Our aim was to identify, among 12 crystals of space group I-4m2, a crystal with a maximum zone-centre phonon frequency without LO shift of 306 cm⁻¹ to within 20 cm⁻¹. Each candidate's maximum zone-centre phonon frequency without LO shift was calculated in turn with PBEsol in VASP.

The table below lists the volume per atom of the candidates, taken from calculations carried out earlier.

```
candidate  volume per atom (Å³)
GaIn2Sb3                 32.581
Be2CdS3                  17.234
Mg3Hg2S5                 23.676
Mg3Se2S                  24.883
Lu2H2C                   19.289
Si3GeC2                  13.116
YScIn2N4                 12.733
HfPdRuSi2                15.101
LaAlTe3                  36.098
In3BiP2                  29.091
In2BSb2As                26.434
KMnAgS2                  21.825
```

Within crystals of space group I-4m2, earlier results show the volume per atom and the maximum zone-centre phonon frequency without LO shift moving in opposite directions for the most part, with a larger volume per atom mostly meaning a lower maximum zone-centre phonon frequency without LO shift, and this informed the order of the search. Our starting point was Be2CdS3, for which the calculation gave 605 cm⁻¹. Since the value lay above the target, the next candidate was Mg3Hg2S5, which has a larger volume per atom of 23.676 Å³, and its calculation returned 377 cm⁻¹. Drawing a straight line through the two most recent results points to a volume per atom of roughly 25.682 Å³. Among the candidates left, In2BSb2As lies closest, at 26.434 Å³, and its calculation returned 475 cm⁻¹. Contrary to the trend we had relied on, In2BSb2As moved the result away from the target, which tells us that more than the volume per atom is at work. We went on with the search. With the value above the target, we moved to In3BiP2, whose volume per atom of 29.091 Å³ is larger, and found 292 cm⁻¹. The search therefore stopped with this crystal as the one being looked for.